Aim of these runs: find the biaxial strain in the (0001) plane at which the mean nearest-neighbour distance of Mo2Te2SeS (P3m1) comes to 2.583 Å within 0.001 Å. Method: SevenNet-0+D3(BJ), program: SevenNet. Runs are possible at -1.5, -0.75, 0, +0.75 and +1.5 % only, so I have to work with those points.

Starting point: 0 %, giving 2.591 Å. Stretching a crystal usually moves its atoms apart. With the current value too high, that points me to -1.5 %, and the run there gives 2.583 Å. That is inside the tolerance, and I need no further runs.